The aim is to find, among 11 crystals of space group Pnma that contain sulfur, one with a density of 2.7 g/cm³ to within 0.1 g/cm³. Candidates are calculated one after another using r2SCAN in VASP.

Known values of the mean atomic mass for all candidates appear in the table below.

```
candidate  mean atomic mass (u)
SnS                          75
LaLuS3                       82
LuScS3                       63
CuAgS                        68
BaHfS3                       82
TaTlS3                       96
CsCSN                        48
TaCuS3                       68
Na2S                         26
Ca3GeS                       45
TlSbS3                       84
```

Among crystals of space group Pnma that contain sulfur, a higher mean atomic mass has mostly gone with a higher density in earlier results. The choice of candidate follows this. For the first candidate, TaTlS3, the density comes out as 6.7 g/cm³. Since the result exceeds the target, the next candidate is Ca3GeS, with a lower mean atomic mass of 45 u. Its result is 2.7 g/cm³. The result matches the target of 2.7 g/cm³ within the tolerance, so this is the crystal that was looked for.